# Picking a crystal by its minimum direct gap among films that contain hafnium

Out of 9 films that contain hafnium, we want the one with a minimum direct gap of 1.04 eV, within 0.10 eV. Candidates are calculated in turn with PBEsol, using VASP 6.6.1. For each candidate, the mean nearest-neighbour distance is already known from earlier calculations, as listed here.

| candidate | crystal structure | film | mean nearest-neighbour distance (Å) |
|---|---|---|---|
| SrHfSb2(11-20) | R-3m | 4.2 Å | 2.91 |
| ZrHfSeO3(010) | – | 10 Å, Se at the surface | 2.20 |
| HfSnO4(100) | Cmmm | 10.2 Å | 2.02 |
| SrHf2PbO6(100) | I-42m | 8.6 Å | 2.11 |
| Hf3Sn3S4O8(010) | – | 7 Å, S at the surface | 2.11 |
| HfSiO4(100) | P4/nbm | 10.1 Å | 1.75 |
| HfSnS4(110) | – | 8 Å, S at the surface | 2.44 |
| HfGeO4(010) | P2_1/m | 7.8 Å | 1.81 |
| CaHfO2F2(11-20) | R3m | 7.4 Å | 2.07 |

For films that contain hafnium, earlier results point to a pattern: when the mean nearest-neighbour distance is larger, the minimum direct gap is mostly smaller. We choose candidates with that in mind.

First up is HfGeO4(010), which gives 3.97 eV.

Too high. We move to a larger mean nearest-neighbour distance and take ZrHfSeO3(010), with 2.20 Å, which gives 2.17 eV.

From the last two results, a straight line gives a mean nearest-neighbour distance of about 2.44 Å. Closest among the rest is HfSnS4(110) at 2.44 Å, which gives 0.90 eV.

Look at the interval first. The rule and the results put the wanted mean nearest-neighbour distance between 2.20 Å and 2.44 Å. Then look at what is still untried: none of it lands in that interval. That leaves HfSnS4(110) as the closest result, at 0.90 eV, after three runs.